The aim is the pressure at which ZrHf (WC type) has a volume per atom of 22.38 Å³, within 0.04 Å³. Runs with PBE in SIESTA 5.4.2 are used to find it. Runs are available only at 0, 1.5, 3 and 4.5 GPa.

The run at 0 GPa comes first and gives 22.97 Å³. It is known that pressure lowers the volume per atom. The value so far being too high, 1.5 GPa was chosen next and gave 22.66 Å³. A straight line through the last two runs reaches the target at about 2.9 GPa. The nearest available setting, 3 GPa, gives 22.37 Å³. This meets the target of 22.38 Å³ within the tolerance, and the search stops after three runs.